# A target band gap among crystals that contain oxygen

Which of the 12 crystals that contain oxygen has a band gap of 2.623 eV, within 0.200 eV? We calculate the band gap of one candidate after another with PBE+D2 in Quantum ESPRESSO. Before these calculations, the structures were relaxed with PBEsol, which is not the method used for the values themselves.

The table below gives the mean atomic mass of each candidate, which is already known.

| candidate | mean atomic mass (u) |
|---|---|
| CoAgO2 (P6_3/mmc) | 50 |
| SiO2 (P4_32_12) | 20 |
| InAgO2 (P6_3/mmc) | 64 |
| MgZnO2 (P3m1) | 30 |
| Li4H8BrCl3O4 (Pm) | 14 |
| MgZnO2 (R-3m) | 30 |
| FeAl2O4 (spinel) | 25 |
| NaLiAl2O4 (C2/m) | 18 |
| ScNiO3 (P4mm) | 30 |
| Ca6GeSnO2 (Fm-3m) | 46 |
| Mg6TeSeO12 (R-3) | 27 |
| MgO (rock salt) | 20 |

Earlier results for crystals that contain oxygen show that those with a higher mean atomic mass mostly have a smaller band gap, and we use this to guide the choice of the next candidate.

1. CoAgO2 is calculated first, and its band gap is 0.461 eV.
2. The value is too low. A lower mean atomic mass should help, so we take MgZnO2 (P3m1), whose mean atomic mass is 30 u, and obtain 1.830 eV.
3. Drawing a straight line through the last two results, we expect the target near a mean atomic mass of 18 u. The closest remaining candidate is NaLiAl2O4 (18 u), which yields 5.658 eV.
4. The linear estimate from the last two results is a mean atomic mass of roughly 28 u. Among those left, Mg6TeSeO12, at 27 u, is nearest, and its calculation gives 2.661 eV.

That is the answer: Mg6TeSeO12, with a value of 2.661 eV, meets the target of 2.623 eV, found after four runs.